This brief records a search among 9 crystals that contain chlorine for a refractive index of 1.692 (tolerance 0.020). Each candidate is calculated in turn with VASP at the PBEsol level. The geometries were not optimised in these runs but taken from relaxations performed with PBE.

For each candidate, the minimum direct gap has already been calculated. These values are as follows.

```
candidate   structure  minimum direct gap (eV)
PbCl2          rutile                      3.1
Rb2ZrCl6        Fm-3m                      3.6
CsKTeCl6        F-43m                      2.8
Cs2AgSbCl6      Fm-3m                      2.3
K2NaCl3         P-3m1                      4.8
SrPbCl4          R-3m                      4.0
Cs2AgAsCl6      Fm-3m                      2.2
Rb2BrCl        P4/mmm                      4.0
Cs2ZrCl6        Fm-3m                      3.7
```

Among crystals that contain chlorine, a larger minimum direct gap has in earlier results mostly gone together with a lower refractive index. The search makes use of this tendency.

The first result, for Cs2ZrCl6, is 1.669. The value lies below the target. Moving to a smaller minimum direct gap, the next choice is Rb2ZrCl6 (minimum direct gap: 3.6 eV), with the result 1.681. With this result inside the tolerance, the crystal is identified and the search stops.